Task: find the biaxial strain in the (001) plane at which the strain normal to the plane of Cu3Ag (Cu3Au type) reaches 2.7 %, within 0.3 %. Each trial is an EAM calculation in LAMMPS. You may choose from -2, -1, +1 and +2 %, and no other settings are possible.

At +1 %, the first run gives −1.4 %. So far the result is too low, and it is known that a crystal that is stretched in a plane usually gets thinner across it. The search therefore continues with −2 % and obtains 2.8 %.

This result lies within the tolerance, and the search ends here. For exactly 2.7 %, interpolation between the runs gives a setting of about −1.93 %.